### Looking through crystals of space group P3m1 for the target effective electron mass

We search 10 crystals of space group P3m1 for one with an effective electron mass of 0.119 mₑ, give or take 0.010 mₑ, running LDA in CP2K 2026.2 for one candidate at a time. Below, the table gives each candidate with its minimum direct gap from earlier calculations.

\begin{tabular}{lr}
\hline
candidate & minimum direct gap (eV) \\
\hline
Zn2TeSe & 0.43 \\
Al2InAsP2 & 1.09 \\
Al2InAs3 & 0.86 \\
GaInS2 & 0.82 \\
Si5PbC6 & 2.26 \\
Zn3Se2S & 1.30 \\
LaYO3 & 4.32 \\
Al2GaIn3P6 & 0.75 \\
Ag4I3Cl & 0.77 \\
MgCdHgS3 & 0.56 \\
\hline
\end{tabular}

Earlier results for crystals of space group P3m1 show that those with a larger minimum direct gap mostly have a larger effective electron mass. This guides the choice of candidates.

GaInS2 goes first, with an effective electron mass of 0.141 mₑ. Since the value is too high, we try Al2GaIn3P6, which has a smaller minimum direct gap (0.75 eV). Result: 0.125 mₑ. This crystal is the one the search looks for, so it stops here.